Which of 12 films with (0001) faces that contain nitrogen has an ionisation energy of 3.37 eV, within 0.10 eV? To find out, I calculated the ionisation energy of the candidates one at a time with PBEsol in VASP.

As a starting point, here are the band gaps of the candidates from earlier calculations.

```
candidate         crystal structure                    film  band gap (eV)
Ga3NO3(0001)                 P6_3/m                   4.7 Å            0.8
Ba3GaN3(0001)                P6_3/m                  14.2 Å            0.5
Sr3GaN3(0001)                P6_3/m                  10.7 Å            0.7
Ge3N4(0001)                       –   8 Å, N at the surface            0.7
Sr3AlN3(0001)                P6_3/m                   8.0 Å            0.6
Ge15Sb2N18(0001)                  –  8 Å, Sb at the surface            0.7
Si3N4(0001)                       –   7 Å, N at the surface            1.9
Si15P2N18(0001)                   –   7 Å, P at the surface            1.5
Ba9GaIn2N9(0001)                  –  8 Å, In at the surface            0.6
Ge15P2N18(0001)                   –   8 Å, P at the surface            1.0
Ba9Al2GaN9(0001)                  –  8 Å, Al at the surface            0.6
Ge15As2N18(0001)                  –  8 Å, As at the surface            0.9
```

Among films with (0001) faces that contain nitrogen, a larger band gap has mostly gone together with a higher ionisation energy in earlier results, and this guided the search. Starting with Ge15As2N18(0001), I obtained an ionisation energy of 5.58 eV. To bring the value down, the next crystal needed a smaller band gap. I took Sr3AlN3(0001), with 0.6 eV, and the result was 3.43 eV. This result, 3.43 eV for Sr3AlN3(0001), is within the tolerance, so the search ended after two runs.